**Search for a maximum zone-centre phonon frequency without LO shift target among crystals of space group C2**

This section searches 13 crystals of space group C2 for a maximum zone-centre phonon frequency without LO shift of 419.38 cm⁻¹ within 20.00 cm⁻¹, calculating one candidate after another with GFN1-xTB in tblite. For each candidate, the volume per atom is available from earlier calculations. The values are these:

| candidate | volume per atom (Å³) |
|---|---|
| Ga2AsP | 23.204 |
| In5As2P3 | 27.103 |
| AlGa2As2P | 22.707 |
| Al5Ga2As7 | 22.319 |
| In2AsP | 27.265 |
| ZrTi5C2N2 | 11.565 |
| Al5As2P3 | 21.433 |
| Si3Ge5Sn2 | 24.703 |
| AlB5P3N3 | 14.815 |
| HfTi5C2N2 | 11.722 |
| B5As2P3 | 12.396 |
| Si5Ge6Sn | 23.741 |
| Al2GaIn2P5 | 23.291 |

The choice is guided by earlier results for crystals of space group C2, in which a larger volume per atom was mostly accompanied by a lower maximum zone-centre phonon frequency without LO shift. In2AsP is calculated first. Its maximum zone-centre phonon frequency without LO shift is 335.64 cm⁻¹. Too low. Next: In5As2P3, with a smaller volume per atom (27.103 Å³). Result: 342.46 cm⁻¹. The value is below the target, which calls for a smaller volume per atom. Si3Ge5Sn2, at 24.703 Å³, gives 350.36 cm⁻¹. Since the value lies below the target, Ga2AsP is chosen for its smaller volume per atom of 23.204 Å³. It yields 318.82 cm⁻¹. The result for Ga2AsP runs counter to the expected trend and moves away from the target, which shows that more than the volume per atom is involved. Further candidates are calculated. Since the value lies below the target, Al5As2P3 is chosen for its smaller volume per atom of 21.433 Å³. It yields 406.20 cm⁻¹. The tolerance is met, and this crystal is the one looked for. The search took five runs.